The aim is to find the biaxial strain in the (0001) plane at which the strain normal to the plane of TaMo3Se8 (P-6m2) reaches 0.3 %, within 0.1 %. Calculations with PBE+D3(BJ) in VASP 6.6.1 answer this. The search is restricted to -1.6, -0.8, +0.8 and +1.6 %, since runs are possible at these settings alone.

A first calculation is made at −1.6 %. It yields 0.6 %.

The last result was too high. The correction follows from the fact that a crystal that is stretched in a plane usually gets thinner across it. The next run was made at +0.8 %. This gave −0.3 %.

Drawing a straight line through the last two points places the target near −0.80 %. At −0.8 %, the nearest setting, the result is 0.2 %.

The target was 0.3 %, and this result lies within the tolerance. The search therefore ends.